Which of 12 crystals of space group F-43m has an elastic constant C44 of 86 GPa, within 3 GPa? We calculate the elastic constant C44 with MACE-MPA-0 in MACE, one candidate at a time.

Earlier calculations give the volume per atom of each candidate:

| candidate | volume per atom (Å³) |
|---|---|
| ZnGaAgPt | 15.907 |
| HfGeO4 | 25.558 |
| MnGaNiPt | 13.836 |
| Mg4TiSnO8 | 11.253 |
| KBaHfNbO6 | 14.143 |
| ZrSiO4 | 24.131 |
| Sc4ZnCdO8 | 12.771 |
| MgTi4CdO8 | 11.695 |
| MnGaFePt | 13.777 |
| CsKSnCl6 | 32.254 |
| InCuAgAu | 17.449 |
| GaNiCuPt | 13.170 |

The choice follows a trend seen in earlier results for crystals of space group F-43m. Those with a larger volume per atom mostly have a lower elastic constant C44.

First we calculate MnGaNiPt, which gives an elastic constant C44 of 79 GPa. We need a higher value, so we choose Sc4ZnCdO8, with a smaller volume per atom of 12.771 Å³. Its result is 77 GPa. Contrary to the rule of thumb, Sc4ZnCdO8 takes us further from the target. Clearly, the volume per atom is not all that counts. Since the value lies below the target, we move to a smaller volume per atom and take Mg4TiSnO8, at 11.253 Å³. It yields 86 GPa. This crystal meets the requirement, and we end the search.